The aim here is to find the share of Al replaced by Ga at which the volume per atom of AlN (wurtzite) reaches 10.9 Å³, within 0.1 Å³. Calculations with PBEsol in the unnamed code provide the answer. Because runs can only be performed at 0, 25, 50, 87.5 and 100 %, the question comes down to choosing among these settings.

Starting at 87.5 %, the calculation returns 11.3 Å³. Since the value is too high and the direction is not yet known, a second run is made at 25 %. It yields 10.7 Å³. A straight line through the last two runs reaches the target at about 46 %. The nearest available setting is 50 %, which gives 10.9 Å³. That falls inside the tolerance, which brings the search to a close.

For reference, all of these runs are collected here in the sequence in which they were made.

```
share replaced (%)  volume per atom (Å³)
87.5                                11.3
25                                  10.7
50                                  10.9
```